Heat capacity at 300 K among crystals of four elements

Which of 10 crystals of four elements has a heat capacity at 300 K of 23.9 J/(K·mol of atoms), within 0.1 J/(K·mol of atoms)? The heat capacity at 300 K is calculated with PET-OMAD-S in UPET, one candidate at a time. For each candidate, the volume per atom is known from earlier calculations. The table shows these values.

```
candidate            volume per atom (Å³)
LiGa2AgTe4 (I-4)                    29.56
Ga2BSbAs2 (I-4m2)                   21.00
BaMg2BiAs (C2/m)                    29.80
Y3ScNi4Bi4 (P-43m)                  21.25
ZnGaInSe4 (I-4)                     24.82
Mg4NiAg3Sb4 (P-43m)                 21.39
YScPt2Sb2 (P-4m2)                   22.09
Li2Zn2AsP (P-4m2)                   16.05
Hf2TaC2N (P-3m1)                    11.49
Hf4SiGe3S4 (I-42m)                  16.73
```

The choice is guided by earlier results. For crystals of four elements, a larger volume per atom mostly means a higher heat capacity at 300 K.

First comes Hf2TaC2N. The calculated heat capacity at 300 K is 18.9 J/(K·mol of atoms).

This is too low. The next candidate should have a larger volume per atom. LiGa2AgTe4, at 29.56 Å³, gives 23.9 J/(K·mol of atoms).

This is within the tolerance. The search is complete.